Looking through crystals of space group Fm-3m for a wanted formation energy

Which of 13 crystals of space group Fm-3m has a formation energy of -2.5243 eV/atom, within 0.1000 eV/atom? The formation energy is calculated with SCAN+rVV10 in VASP, one candidate at a time.

Earlier calculations already give the mean nearest-neighbour distance of every candidate. Listed below.

| candidate | mean nearest-neighbour distance (Å) |
|---|---|
| SnF3 | 2.03 |
| Ba2YSbO6 | 2.21 |
| Cd6Mo | 2.96 |
| Ta3Nb | 2.83 |
| SiF3 | 1.76 |
| Ga6Mo | 2.74 |
| Ba2LuSbO6 | 2.20 |
| LaTaSn2O6 | 2.22 |
| Zn6Mo | 2.68 |
| Ta3Ru | 2.76 |
| Ta3Mo | 2.80 |
| ScTaSn2O6 | 2.16 |
| Ba2LaSbO6 | 2.23 |

Earlier results for crystals of space group Fm-3m show that those with a larger mean nearest-neighbour distance mostly have a higher formation energy. Used this to choose the next candidate. Started with Ta3Ru. Its formation energy comes out at -0.2753 eV/atom. Result above target. Next candidate ScTaSn2O6, whose mean nearest-neighbour distance of 2.16 Å is smaller. It gives -2.4657 eV/atom. Match found: this is the crystal that was looked for. Search closed.